**Using share of Hg replaced by Cd to adjust the volume per atom of HgTe (zinc blende)**

Calculations with revTPSS in VASP are used to answer one question: at which share of Hg replaced by Cd does HgTe (zinc blende) reach a volume per atom of 35.61 Å³, within 0.02 Å³? Only a fixed set of settings can be run: 0, 25, 50, 75 and 100 %.

We start at 50 %. The result is 35.40 Å³.

The result is too low, but one point alone does not show the direction. A second run at 25 % gives 35.53 Å³.

Drawing a straight line through the last two results, we expect the target near 10 %. We run at 0 %, the closest setting available, and obtain 35.62 Å³.

This is within the tolerance of the target, so the search ends after three runs.